We want the biaxial strain in the (001) plane at which TiZnPd2 (P4/mmm) has a Fermi velocity of 3.07 ×10⁵ m/s. A deviation of up to 0.02 ×10⁵ m/s is acceptable. The calculations use PBEsol in Quantum ESPRESSO. Runs are available only at 0, +1, +2 and +3 %.

The starting point is 0 %. There the value is 2.76 ×10⁵ m/s.
The search starts at the edge of the range of settings. That first value is already too low. So every remaining candidate lies on one side. Next comes +2 %. The result is 3.02 ×10⁵ m/s.
Right direction, not yet far enough. The run at +3 % yields 3.07 ×10⁵ m/s.
That result is close enough to the target of 3.07 ×10⁵ m/s. The search stops here.